## Search among crystals that contain phosphorus for a target effective electron mass

The effective electron mass of 9 crystals that contain phosphorus is calculated one by one with rev-vdW-DF2 in CP2K 2026.2 until one comes to 0.40 mₑ within 0.04 mₑ. The crystal structures were relaxed beforehand with PBE+D3(BJ).

Earlier calculations give the minimum direct gap of each candidate, listed below.

```
candidate         minimum direct gap (eV)
Lu2PBrCl2 (P2/m)                    1.880
Pd3P2S8 (P-3m1)                     1.498
In2PCl (R3m)                        1.171
AsPO4 (Pnma)                        4.816
Al2PBrCl2 (P2/m)                    1.925
Sc2PBrCl2 (P2/m)                    1.378
Zn2PI (R3m)                         0.795
B6PN5 (Amm2)                        1.151
AlB7P8 (P-6m2)                      0.695
```

Earlier results for crystals that contain phosphorus show that those with a larger minimum direct gap mostly have a larger effective electron mass. This trend guides the choice of candidates, and it applies only to crystals that contain phosphorus. Starting with AsPO4, the calculated effective electron mass is 1.20 mₑ. The next candidate, Al2PBrCl2, has a smaller minimum direct gap of 1.925 eV and gives 0.54 mₑ. Drawing a straight line through the last two results gives a minimum direct gap near 1.312 eV. Sc2PBrCl2, with 1.378 eV, is the closest left and gives 2.83 mₑ. Sc2PBrCl2 does not follow the rule of thumb, and the minimum direct gap evidently is not all that matters. The search goes on. The next candidate, AlB7P8, has a smaller minimum direct gap of 0.695 eV and gives 0.38 mₑ. The value lies within the tolerance, so this crystal is the answer to the search.